## Finding the share of O replaced by N that gives Ca3ZnCu2O6 (P2/m) a desired lattice parameter c

Calculations with PBE in the unnamed plane-wave code are used to determine the share of O replaced by N at which Ca3ZnCu2O6 (P2/m) reaches a lattice parameter c of 7.4897 Å, allowing a deviation of 0.0100 Å. Calculations are available only at 0, 4.17, 8.33 and 16.67 %, so the answer can be given only in terms of these settings.

Starting at 16.67 %, the first run returns 8.1575 Å. The opening run used a setting at the limit of the range, and its value turned out to be too high. This left only one side of the range open, so the search moved on to 4.17 %, where the value was 7.5223 Å. The direction was right but the step was too small, so the search moves on to 0 %, where the result is 7.4890 Å. No further calculation is required, as this result already lies within the tolerance. By interpolation between the runs, a value of exactly 7.4897 Å corresponds to a setting of about 0.09 %.